## A search over crystals that contain germanium for a set density

This example searches among 12 crystals that contain germanium. The goal is a density of 3.919 g/cm³, within 0.100 g/cm³. Each run calculates one candidate with PBE in VASP.

The table lists the known mean atomic mass of each candidate.

```
candidate           mean atomic mass (u)
Si6Ge (Amm2)                        34.4
PdGe4 (Cmmm)                        79.4
Si4Ge (Cmmm)                        37.0
Si2GeSn (P-4m2)                     61.9
GaGe3 (ReO3 type)                   71.9
TiGe (zinc blende)                  60.2
SiGe2 (fluorite)                    57.8
Ge5SnSe6 (P-3m1)                    79.6
Ga2GeO2 (P-6m2)                     48.8
GeSn3Se (P4mm)                     101.5
SiGe (C2)                           50.4
GeN (Cmcm)                          43.3
```

For crystals that contain germanium, earlier results link the two properties: a higher mean atomic mass mostly comes with a higher density. This tells us which candidate to try.

Start with Si6Ge. Its density is 2.930 g/cm³. The value is below the target. The next candidate should have a higher mean atomic mass. We take SiGe, whose mean atomic mass is 50.4 u. The result is 3.892 g/cm³. This crystal is the one we were looking for.